# Searching crystals of the CdI2 type for a wanted maximum zone-centre phonon frequency without LO shift

We search 10 crystals of the CdI2 type for a maximum zone-centre phonon frequency without LO shift of 394 cm⁻¹, within 10 cm⁻¹, calculating one candidate after another with r2SCAN as implemented in the unnamed plane-wave code. Earlier calculations give the volume per atom of each candidate, as listed below.

```
candidate  volume per atom (Å³)
TiMo2                     15.72
In2Cu                     20.55
BaSi2                     25.56
BaGe2                     27.92
LiCu2                     11.93
BaSn2                     35.93
NbW2                      16.46
BaPb2                     38.04
Ag2F                      14.82
Al2Co                     13.39
```

Among crystals of the CdI2 type, earlier results indicate that the volume per atom and the maximum zone-centre phonon frequency without LO shift tend to move in opposite directions. This is used to guide the choice. Our first calculation, for BaGe2, yields 212 cm⁻¹. The value falls short, so we move to LiCu2, with a smaller volume per atom of 11.93 Å³, and obtain 396 cm⁻¹. That makes it the crystal the search was after, and it ends after two runs.